Target: a minimum direct gap of 2.16 eV, tolerance 0.08 eV, among 10 crystals that contain lutetium. The calculations use PBEsol in the unnamed code and treat one candidate at a time.

Earlier calculations supply the formation energies listed here for all candidates.

\begin{tabular}{lrr}
\hline
candidate & structure & formation energy (eV/atom) \\
\hline
LaLuS3 & Pnma & -2.171 \\
LaLuSc2O6 & R3 & -3.571 \\
LuBiO4 & C2/c & -2.053 \\
LuNbO4 & P2\_1 & -3.145 \\
LuNbO4 & P-4m2 & -3.021 \\
Lu4Y2O9 & R3 & -3.563 \\
LuGaO3 & R-3c & -2.675 \\
La2LuAlO6 & Pm & -3.320 \\
La2LuYO6 & Pm & -3.505 \\
Lu2Sn2O7 & C2/m & -2.473 \\
\hline
\end{tabular}

Among crystals that contain lutetium, earlier results show that a higher formation energy mostly goes with a smaller minimum direct gap. This guides the choice.

For LaLuSc2O6, the first candidate, the calculation gives 4.34 eV. Since the value is too high, we choose LuBiO4, whose formation energy is higher at -2.053 eV/atom. Its result is 0.59 eV. A linear estimate points to a formation energy of roughly -2.689 eV/atom. The closest remaining candidate is LuGaO3, with -2.675 eV/atom. It yields 3.79 eV. The last two results, joined by a straight line, call for a formation energy near -2.358 eV/atom. Among the candidates left, Lu2Sn2O7 at -2.473 eV/atom comes nearest and gives 2.63 eV. A straight line through the last two results puts the target at a formation energy of about -2.391 eV/atom. Of the remaining candidates, LaLuS3 comes closest (-2.171 eV/atom) and gives 2.05 eV. The search ends without a match. The results so far and the search rule place the wanted crystal at a formation energy between -2.473 eV/atom and -2.171 eV/atom, but no untried candidate falls in that range. The closest result is that of LaLuS3, at 2.05 eV.